### Search among crystals that contain mercury for a given Debye temperature

This memo covers a search through 12 crystals that contain mercury for a Debye temperature of 185 K, with a tolerance of 3 K. I run r2SCAN calculations in the unnamed code on one candidate at a time. Earlier calculations give the volume per atom for each candidate, as follows.

| candidate | structure | volume per atom (Å³) |
|---|---|---|
| Mg2ZnCd2HgTe6 | C2 | 33.6 |
| MgHgTeSe | P3m1 | 31.0 |
| Mg2CdHg3O6 | C2/m | 14.3 |
| Li2HgSiTe4 | I-42m | 30.6 |
| Hg2SeS | Cm | 27.8 |
| Cu2HgSiTe4 | I-42m | 28.0 |
| ZnHg2TeS2 | Imm2 | 26.6 |
| Cd3HgTe4 | P-43m | 35.3 |
| Cd3HgTe2SeS | Cm | 31.1 |
| Cu2HgSiSe4 | I-42m | 22.5 |
| CdHg2S3 | P3m1 | 25.8 |
| Au2HgSiTe4 | I-42m | 31.0 |

Earlier results for crystals that contain mercury show that those with a larger volume per atom mostly have a lower Debye temperature. This relation guides the choice among the candidates. For Li2HgSiTe4, the first candidate, I get 165 K. Below the target, so next comes ZnHg2TeS2, whose volume per atom is smaller at 26.6 Å³. It gives 185 K. This crystal meets the criterion, so I stopped after two runs.